I search 10 crystals of two elements for a band gap of 4.292 eV ± 0.200 eV, calculating one candidate after another with HSE06 in VASP. Structures had been relaxed with r2SCAN prior to these runs.

For guidance, here is the mean atomic mass of each candidate, known beforehand.

```
candidate           mean atomic mass (u)
Pd3Sn (Fm-3m)                     109.49
SiS2 (I-42d)                       30.74
FeTe2 (Pnnm)                      103.68
ZnS (R3m)                          48.72
CuBr (zinc blende)                 71.72
BiF3 (Fm-3m)                       66.49
BaSe3 (C2/m)                       93.56
SnO2 (P3_221)                      50.24
IrPb (NiAs type)                  199.71
TaTe4 (P4/mcc)                    138.27
```

I rely on a trend from earlier results for crystals of two elements: those whose mean atomic mass is higher mostly have a band gap that is smaller.

1. First, SnO2: 3.427 eV.
2. Since the value falls short, I move to a lower mean atomic mass and choose SiS2 (30.74 u). The result is 4.234 eV.

It matches the target of 4.292 eV, and I stop after two runs.